## Screening single layers for a target minimum direct gap

Which of 13 single layers has a minimum direct gap of 2.8 eV, within 0.1 eV? Runs with vdW-DF-cx in VASP test one candidate at a time. Known values of mean nearest-neighbour distance from earlier calculations are given in the table for each candidate.

```
candidate  mean nearest-neighbour distance (Å)
CdSnS2                                    2.50
BN                                        1.45
GeSb2Te4                                  2.97
InSbSe3                                   2.77
WS2                                       2.41
GeSnSe4                                   2.61
CdSnTe2                                   2.82
ZrNCl                                     2.33
GeSnO4                                    1.98
GeSnS4                                    2.47
GeSb2Te3S                                 2.87
SnSe2                                     2.72
CdSnSe2                                   2.64
```

The choice uses a trend seen before in single layers. Crystals of this kind with a larger mean nearest-neighbour distance mostly have a smaller minimum direct gap.

Run 1 is for SnSe2. It gives 1.1 eV. This is too low. The next choice is GeSnO4, whose mean nearest-neighbour distance is smaller, at 1.98 Å. It gives 3.0 eV. The last result is too high, so the search moves to a larger mean nearest-neighbour distance. ZrNCl (2.33 Å) gives 2.1 eV. Status after three runs: no crystal found. The wanted mean nearest-neighbour distance lies between 1.98 Å and 2.33 Å, according to the data and the search rule. No candidate left to try has a mean nearest-neighbour distance in this window. The closest result came from GeSnO4 (3.0 eV).